Goal: find the biaxial strain in the (010) plane that gives Pt3IrSi4 (Pm) a mean nearest-neighbour distance of 2.4092 Å, to within 0.0010 Å. Each run is an r2SCAN calculation in VASP. The search is limited to -2.4, -1.2, 0, +1.2 and +2.4 %. Runs at other settings are not possible.

Starting at -2.4 % yields 2.3971 Å. The value so far is too low. Since stretching a crystal usually moves its atoms apart, the next setting is 0 %. It gives 2.4093 Å. This meets the target: 0 % gives 2.4093 Å. The search took two runs. Exactly 2.4092 Å would need about -0.02 %, by interpolation between runs.